Tuning the lattice parameter a of AlB3P4 (P-4m2) by share of P replaced by Se

At what share of P replaced by Se does the lattice parameter a of AlB3P4 (P-4m2) reach 3.3616 Å, within 0.0050 Å? To be settled by rev-vdW-DF2 calculations in CP2K. The available settings are 0, 6.25, 12.5 and 25 %. No runs are possible between or beyond them.

At 25 % the result is 3.4062 Å. An end setting was used first and its value is too high. Only one side is left to search, and 12.5 % comes next, with 3.3813 Å. A straight line through the last two runs reaches the target at about 2.6 %. Nearest available setting is 0 %, which gives 3.3469 Å. The last two runs, joined by a straight line, meet the target at roughly 5.3 %. Using 6.25 %, the nearest available, gives 3.3701 Å. The target of 3.3616 Å lies between the results of the neighbouring settings 0 % and 6.25 %. Both fall outside tolerance, so the search stops here. 6.25 % is the nearer, at 3.3701 Å. A straight line between them meets the target at roughly 4.0 %.